For Bi (Pm-3m), the pressure is sought at which the mean nearest-neighbour distance comes to 3.2398 Å (within 0.0030 Å). The runs use PBE in SIESTA 5.4.2. Runs are possible only at the following settings: 0, 1, 2 and 3 GPa.

A first run at 1 GPa yields 3.2607 Å.

The result so far is too high. As pressure usually brings the atoms closer together, the search moves to 3 GPa, which yields 3.2222 Å.

By a straight line through the last two points, the target lies at about 2.1 GPa. 2 GPa is nearest and gives 3.2400 Å.

The result is close enough to 3.2398 Å, and the search is complete after three runs.